# Determination of the biaxial strain in the (0001) plane that sets the volume per atom of GaInSbAs (R3m)

The aim is to find the biaxial strain in the (0001) plane at which GaInSbAs (R3m) has a volume per atom of 29.43 Å³, within 0.07 Å³. The volume per atom is calculated with PBE+D3(BJ) in VASP 6.6.1. Runs are possible only at the following settings: 0, +1.2, +2.4 and +3.6 %.

The search starts at +3.6 %, which gives 30.35 Å³.

With the result too high, the search turns to the side indicated by physics: stretching a crystal usually gives it more volume. Accordingly, +1.2 % is run next and returns 29.38 Å³.

With this result inside the tolerance of the target, the search is complete.